### Selecting from crystals that contain cobalt by maximum atomic spin moment

The question is which of 12 crystals that contain cobalt reaches a maximum atomic spin moment of 3.311 μB, with a tolerance of 0.100 μB. Candidates are calculated individually with HISS in the unnamed code.

For each candidate, the volume per atom from earlier calculations is given below.

| candidate | volume per atom (Å³) |
|---|---|
| FeCo (CsCl type) | 11.81 |
| BaSrCo4O6 (C2/m) | 13.85 |
| FeCoRuGe (P3m1) | 12.45 |
| FeCoRuGe (F-43m) | 12.52 |
| CoNi (CsCl type) | 11.45 |
| CoNiPd4Sn2 (Pmmm) | 15.13 |
| SrCo2O3 (Cmmm) | 12.94 |
| BaCo2O3 (Cmmm) | 14.55 |
| CoNi3 (Cu3Au type) | 11.08 |
| FeCo2Ge (Heusler) | 11.57 |
| CoRu5Sn6 (C2/m) | 19.15 |
| FeCoRuGe (R-3m) | 12.57 |

The candidates are crystals that contain cobalt. For such crystals that contain cobalt, earlier results link a larger volume per atom with a smaller maximum atomic spin moment in most cases. The choice relies on this link.

FeCo is calculated first and gives 3.416 μB. Above target. Next is FeCoRuGe (P3m1), chosen for its larger volume per atom (12.45 Å³), with the result 3.495 μB. For FeCoRuGe (P3m1), the result departs from the rule of thumb and moves away from the target. Factors besides volume per atom play a role here. The search proceeds. To bring the value down, SrCo2O3 is calculated next, with a larger volume per atom of 12.94 Å³. It yields 0.927 μB. On a linear estimate, the target corresponds to a volume per atom of about 12.49 Å³. Among the candidates not yet tried, FeCoRuGe (F-43m) is closest with 12.52 Å³. Its result is 3.395 μB. The value falls inside the tolerance. This is the crystal the search was for.